## The pressure at which CuAu (P4/mmm) reaches a target transverse speed of sound

The aim is to find the pressure at which the transverse speed of sound of CuAu (P4/mmm) reaches 1.580 km/s, to within 0.008 km/s. The transverse speed of sound is calculated with PBEsol in VASP. Calculations are available only at the following settings: 0, 3, 6, 9 and 12 GPa.

The search begins at 3 GPa, which gives 1.621 km/s. This is too high, and one run does not show which way to move, so a second run is made at 9 GPa. It gives 1.701 km/s. A linear estimate based on the last two runs gives about -0.1 GPa. Taking the nearest available setting, 0 GPa, the result is 1.575 km/s. This value is acceptable, being within the tolerance, and the search concludes with three runs in all.